Matching a required Fermi velocity within a set of crystals with the bcc structure

This record covers a search among 12 crystals with the bcc structure for a Fermi velocity of 4.262 ×10⁵ m/s within 0.300 ×10⁵ m/s. The Fermi velocity of each candidate was calculated individually, using rev-vdW-DF2 in VASP 6.6.1.

Earlier calculations had given the following values of volume per atom for the candidates.

```json
[
  {"candidate": "Mo", "volume per atom (Å³)": 15.550},
  {"candidate": "Ru", "volume per atom (Å³)": 13.934},
  {"candidate": "Fe", "volume per atom (Å³)": 11.059},
  {"candidate": "W", "volume per atom (Å³)": 15.815},
  {"candidate": "Li", "volume per atom (Å³)": 20.405},
  {"candidate": "Cr", "volume per atom (Å³)": 11.225},
  {"candidate": "V", "volume per atom (Å³)": 13.185},
  {"candidate": "Nb", "volume per atom (Å³)": 17.998},
  {"candidate": "Co", "volume per atom (Å³)": 10.747},
  {"candidate": "Cu", "volume per atom (Å³)": 11.762},
  {"candidate": "Ag", "volume per atom (Å³)": 17.316},
  {"candidate": "Rb", "volume per atom (Å³)": 85.646}
]
```

Among crystals with the bcc structure, earlier data showed volume per atom and Fermi velocity mostly rising together: a larger volume per atom usually meant a higher Fermi velocity. Candidates were picked accordingly. The search started with Mo, which gave 7.945 ×10⁵ m/s. To bring the value down, a smaller volume per atom was needed. Fe, at 11.059 Å³, was calculated and returned 4.061 ×10⁵ m/s. This crystal matched the requirement, and the search ended after two runs.